The question is which of 15 films with (001) faces that contain oxygen has an electron affinity of 6.760 eV, within 0.200 eV. The electron affinity is calculated with PBEsol in SIESTA 5.4.2, one candidate at a time. Geometries come from a separate, earlier relaxation with PBE. Earlier calculations provide the band gap of all candidates, as summarized below.

| candidate | crystal structure | film | band gap (eV) |
|---|---|---|---|
| Al4GeO8(001) | C2/m | 22.9 Å | 1.78 |
| HfGeO4(001) | I4_1/a | 10.6 Å | 3.46 |
| TiSi2O6(001) | C2/c | 5.0 Å | 0.55 |
| SiGeO4(001) | P2_1/c | 9.4 Å | 2.47 |
| LuNbO4(001) | P2_1 | 10.7 Å | 2.78 |
| MgWO4(001) | P2/c | 7.5 Å | 2.71 |
| ZrHfO4(001) | P2_1 | 15.9 Å | 3.22 |
| MgSiO3(001) | Pnma | 9.7 Å | 3.30 |
| ZnWO4(001) | P2/c | 7.5 Å | 2.67 |
| CaWO4(001) | I4_1/a | 11.5 Å | 3.82 |
| SiO2(001) | P4_2/mnm | 5.4 Å | 3.96 |
| Y2HfO5(001) | Cmcm | 10.9 Å | 3.53 |
| Al2Ga2SiO8(001) | C2/m | 15.0 Å | 1.55 |
| PbSeO3(001) | P2_1/m | 6.4 Å | 3.70 |
| HfSnO4(001) | P2_1/c | 8.1 Å | 2.06 |

The choice is guided by earlier results for films with (001) faces that contain oxygen: in these, a larger band gap mostly comes with a smaller electron affinity.

1. For Al2Ga2SiO8(001), the first candidate, the result is 5.127 eV.
2. This is too low, so a crystal with a smaller band gap is next: TiSi2O6(001), with 0.55 eV. It gives 6.658 eV.

The search therefore ends here, with this crystal as the one sought.